# Candidate search for a given elastic constant C13 among crystals of space group I4_1md

Target: an elastic constant C13 of 128.1 GPa, within 4.0 GPa, among 10 crystals of space group I4_1md. Candidates are calculated one at a time with PET-OMAD-S in UPET.

Volume per atom from earlier calculations, by candidate:

| candidate | volume per atom (Å³) |
|---|---|
| CaPdTe | 24.538 |
| MoP | 14.155 |
| WP | 14.285 |
| NbN | 10.681 |
| SrPdTe | 26.474 |
| MgAl2Se2S2 | 20.291 |
| MoAs | 15.868 |
| TaN | 10.659 |
| TiAlGa | 15.262 |
| TaAs | 17.081 |

Earlier results for crystals of space group I4_1md show that those with a larger volume per atom mostly have a lower elastic constant C13. This guides the choice of candidates.

The search begins with MoAs, which gives 145.4 GPa. Above target. TaAs, whose volume per atom is larger at 17.081 Å³, gives 127.3 GPa. This is the crystal that was sought. The search ends.